## Which of the crystals of space group P4/mmm has the wanted volume per atom

The question is which of 11 crystals of space group P4/mmm has a volume per atom of 14.8 Å³, within 0.6 Å³. The volume per atom is calculated with r2SCAN in the unnamed plane-wave code, one candidate at a time.

The candidates and their known mean atomic masses are as follows.

```
candidate  mean atomic mass (u)
La2AsN                       92
KScS2                        37
YbTl2ClO4                    85
TiRh                         75
Cd2TeO                       92
AlFe                         41
NaBi                        116
Ba2SO                        81
NbRu                         97
GaN                          42
LuScN2                       62
```

Earlier results for crystals of space group P4/mmm point to a rule that holds for most of them: a higher mean atomic mass goes with a larger volume per atom. The candidates were picked on that basis.

1. First candidate: GaN, giving 9.8 Å³.
2. That is too low, so the next candidate has a higher mean atomic mass: LuScN2, at 62 u. It gives 12.4 Å³.
3. The last two results give a linear estimate of about 80 u for the mean atomic mass. Among the remaining candidates, Ba2SO is nearest at 81 u. It gives 28.0 Å³.
4. The value is too high, so a lower mean atomic mass is needed. TiRh, at 75 u, gives 14.7 Å³.

This is the crystal I was looking for, so the search ends here.